The task is to find, among 11 crystals that contain silicon, a crystal whose formation energy is −1.1518 eV/atom within 0.0300 eV/atom. The calculations use MACE-MPA-0 in MACE. They are done one candidate at a time. The following table lists the volume per atom of the candidates. All values come from earlier calculations.

\begin{tabular}{lr}
\hline
candidate & volume per atom (Å³) \\
\hline
Ta2W2Si7Ge (Pm) & 14.1 \\
ZrHf2Si3N8 (P1) & 11.7 \\
NdRh2Si2 (I4/mmm) & 17.3 \\
MgCdSi2As4 (I-4) & 24.4 \\
YMn6Si2Ge2Sn2 (P6/mmm) & 15.4 \\
CoNiRuSi6 (Imm2) & 13.9 \\
NiPdPt2Si2 (P-4m2) & 14.9 \\
ErNiCuSi2 (I-4m2) & 15.3 \\
ZrCuSi2 (P4/nmm) & 15.5 \\
Y2Si3O9 (P6\_3/mcm) & 13.7 \\
Na6SiSe (P-6m2) & 26.6 \\
\hline
\end{tabular}

Earlier results for crystals that contain silicon show a trend. Those with a larger volume per atom mostly have a higher formation energy. We use this to guide the choice. Starting with Na6SiSe, we obtain −0.3041 eV/atom. The last result is too high. So the next candidate has a smaller volume per atom: MgCdSi2As4, at 24.4 Å³. It gives −0.2183 eV/atom. The result for MgCdSi2As4 moved away from the target, against the rule of thumb. So the volume per atom is not all that counts. The search continues. We are above the target. We pick a crystal with a smaller volume per atom. That is NdRh2Si2, with 17.3 Å³, and it gives −1.0998 eV/atom. Drawing a straight line through the last two results gives about 16.9 Å³ for the volume per atom. Of those left, ZrCuSi2 (15.5 Å³) is nearest: −0.5486 eV/atom. This goes against the rule of thumb: ZrCuSi2 lies further from the target. The volume per atom alone does not decide the outcome. We go on. We are above the target. We pick a crystal with a smaller volume per atom. That is ZrHf2Si3N8, with 11.7 Å³, and it gives −1.1373 eV/atom. That crystal meets the target of −1.1518 eV/atom. The search ends after five runs.